### Matching a set Young's modulus within a group of crystals that contain hafnium

We look among 12 crystals that contain hafnium for a Young's modulus of 228 GPa within 7 GPa, calculating one candidate after another with SevenNet-l3i5+D3(BJ) in SevenNet. Volume per atom for each candidate, from earlier calculations:

```
candidate	volume per atom (Å³)
Hf2SnS6 (C2/m)	21.878
ZrHfSn2O8 (C222)	14.201
ZrHfO4 (Pmmn)	11.267
Ba3Hf2SnO9 (P-3m1)	14.523
Zr3Hf2O10 (R-3m)	11.011
ZrHfO4 (I4_1/a)	11.273
HfZn2SnO6 (R3)	11.604
HfRhBi (half-Heusler)	21.494
HfS2 (P6_3mc)	21.910
HfTiF8 (P2)	14.598
Zr3HfO8 (Immm)	12.997
Ba2Hf7S16 (R-3)	22.182
```

The choice is guided by earlier results for crystals that contain hafnium: a larger volume per atom mostly means a lower Young's modulus.

The first run, for Zr3Hf2O10, gives 258 GPa. Too high, hence Zr3HfO8, with volume per atom 12.997 Å³, which is larger. It gives 228 GPa. So this crystal is the one sought.